The question here is which biaxial strain in the (001) plane gives CsTlF3 (Fm-3m) a strain normal to the plane of 0.52 %, within 0.10 %. I calculated it with LDA in VASP 6.6.1. Runs are possible at -2, -1, +1 and +2 % and at no other settings.

At +1 % the result is −0.49 %. The result so far is too low. Since a crystal that is stretched in a plane usually gets thinner across it, I moved to −2 %, which gives 1.11 %. Drawing a straight line through the last two results puts the target near −0.9 %. So next is −1 %, giving 0.52 %. This lies within the tolerance, which ends the search after three runs.